The goal is the share of Ga replaced by Al at which GaInN2 (P3m1) has a band gap of 0.69 eV, to within 0.04 eV. Each run uses PBE in CP2K. The available settings are 0, 33.3, 66.7 and 100 %. No others can be computed.

At 100 %, the result is 0.87 eV. The result is too high, and the first run sat at the edge of the range. So only one direction is left. Running 66.7 % gives 0.67 eV. The target is 0.69 eV, and this result lies within the tolerance. We stop here. Between the runs, interpolation gives about 70.0 % for exactly 0.69 eV.